**Selection among films with (100) faces that contain arsenic by work function**

Candidates are calculated one after another until one has a work function of 4.86 eV, within 0.02 eV. The pool holds 11 films with (100) faces that contain arsenic. The method is r2SCAN in the unnamed code. The table below lists one value per candidate. That value is the mean nearest-neighbour distance, taken from earlier calculations.

| candidate | crystal structure | film | mean nearest-neighbour distance (Å) |
|---|---|---|---|
| Nb3Si3As2N(100) | – | 10 Å, N at the surface | 2.4019 |
| In2AgAsSe2(100) | I-4m2 | 10.7 Å | 2.5997 |
| La5As4P(100) | Immm | 6.5 Å | 3.0112 |
| FeAs2(100) | Pnnm | 10.5 Å | 2.3090 |
| AuSnAs(100) | C2 | 16.7 Å | 2.5497 |
| ZrPd7As2(100) | I4/mmm | 4.0 Å | 2.5217 |
| Nb3Si3SnAs2(100) | – | 10 Å, Sn at the surface | 2.5896 |
| Al3GaIn2As6(100) | C2/m | 20.4 Å | 2.6161 |
| TaNbAsP(100) | Imm2 | 8.4 Å | 2.4932 |
| Nb3Si3GeAs2(100) | – | 10 Å, Ge at the surface | 2.5743 |
| NiRhAs(100) | P4/nmm | 12.4 Å | 2.3501 |

For films with (100) faces that contain arsenic, the mean nearest-neighbour distance and the work function tend to move in opposite directions. A larger mean nearest-neighbour distance usually means a smaller work function. The search uses this pattern.

1. Candidate one is Nb3Si3As2N(100). The calculated value is 4.46 eV.
2. A result that is too low calls for a smaller mean nearest-neighbour distance. The candidate FeAs2(100) has 2.3090 Å. It yields 4.86 eV.

With this result the search is complete after two runs. This crystal is the answer.